One candidate at a time, PBEsol calculations in GPAW give the surface energy of 12 films that contain boron, until one reaches 1.4 J/m² within 0.1 J/m². The following table lists the mean nearest-neighbour distance for each candidate, taken from earlier calculations.

| candidate | crystal structure | film | mean nearest-neighbour distance (Å) |
|---|---|---|---|
| FeB2(100) | Pnma | 4.8 Å | 1.778 |
| In2BAsP2(100) | I-4m2 | 3.8 Å | 2.217 |
| B2SbAs(11-20) | R3m | 5.3 Å | 2.072 |
| CrB(001) | Cmcm | 4.3 Å | 1.923 |
| InB2P3(100) | Imm2 | 5.1 Å | 2.044 |
| LuNi2B2C(100) | I4/mmm | 3.4 Å | 1.794 |
| YB2C2(101) | P4/mbm | 10.2 Å | 1.708 |
| B3AsP2(11-20) | P3m1 | 6.5 Å | 1.931 |
| InBAs2(11-20) | R3m | 3.8 Å | 2.149 |
| RuB2(100) | Pmmn | 5.7 Å | 1.852 |
| BN(110) | zinc blende | 3.8 Å | 1.482 |
| Al2BAs3(11-20) | P3m1 | 5.7 Å | 2.212 |

The choice of candidate follows a trend from earlier results for films that contain boron: where the mean nearest-neighbour distance is larger, the surface energy is mostly lower.

The first run, for FeB2(100), yields a surface energy of 3.1 J/m². The result lies above the target. Next is B2SbAs(11-20), whose mean nearest-neighbour distance of 2.072 Å is larger, and the calculation gives 1.4 J/m². This crystal is the one that was looked for, and the search ends after two runs.